## Search over strain along [100] under uniaxial stress for a specified transverse strain of TiTaSiGe (Pmmm)

The question is at which strain along [100] under uniaxial stress the transverse strain of TiTaSiGe (Pmmm) reaches 0.8 %, within 0.1 %. Calculations with PBE in GPAW are used to answer it. Calculations could be carried out only at the following settings: -2, -1, +1 and +2 %.

At +2 %, the result was -0.7 %.

Given that a crystal that is stretched in one direction usually shrinks across it, a value that is too low indicates on which side the next setting should lie. Accordingly, +1 % was chosen and gave -0.3 %.

A straight line through the last two runs reaches the target at about -1.8 %. The nearest available setting, -2 %, gave 0.8 %.

The target is thus met within the tolerance, and the search concludes.